Selection of a crystal by maximum zone-centre phonon frequency without LO shift from crystals that contain indium

The aim is to find, among 13 crystals that contain indium, one with a maximum zone-centre phonon frequency without LO shift of 132.78 cm⁻¹, within 30.00 cm⁻¹. Candidates are calculated one after the other with PET-OMat-S in UPET. The mean atomic mass of every candidate is already known and is listed below.

| candidate | structure | mean atomic mass (u) |
|---|---|---|
| YScGaInN4 | P2/m | 47 |
| Al2In3P4N | R3m | 54 |
| InBi | P4/nmm | 162 |
| MnInNi2 | Heusler | 72 |
| In3CoCu | P3m1 | 93 |
| Al2In3Bi2As3 | R3m | 104 |
| Sc2AlInN4 | C2/m | 36 |
| InB3N4 | P-43m | 25 |
| In2TeC | R3m | 92 |
| Cr6InSi | Pm-3 | 57 |
| In3Cu3Bi2N2 | P4mm | 98 |
| InAu2 | P6_3/mmc | 170 |
| ScAl2InN4 | P3m1 | 34 |

The search is guided by earlier results for crystals that contain indium, in which a higher mean atomic mass mostly came with a lower maximum zone-centre phonon frequency without LO shift.

First, In3Cu3Bi2N2 is calculated. Result: 463.48 cm⁻¹. The result exceeds the target. Next comes InAu2, whose mean atomic mass is higher at 170 u. Result: 133.75 cm⁻¹. The search ends with this crystal.